Finding the share of Pb replaced by Sn that gives Pb2TeSe (P4/mmm) a chosen lattice parameter c

For Pb2TeSe (P4/mmm) we are looking for the share of Pb replaced by Sn that gives a lattice parameter c of 6.342 Å, with a tolerance of 0.008 Å. The calculations use PBE in VASP 6.6.1. The settings we can run are 0, 25, 50, 75 and 100 %, and those are the only ones available to us.

At 100 %, our first calculation comes out at 6.237 Å. Starting at the edge of the available settings gave a value below what we want. Nothing lies past that edge, so the search can only continue inward, with 75 %. That run gives 6.261 Å. We moved in the right direction but fell short. The next run is further on, at 50 %, and gives 6.294 Å. The linear estimate from the last two runs is about 14 %. We take 25 %, the nearest setting we have, which gives 6.342 Å. That is within the tolerance of the target, so the search ends here.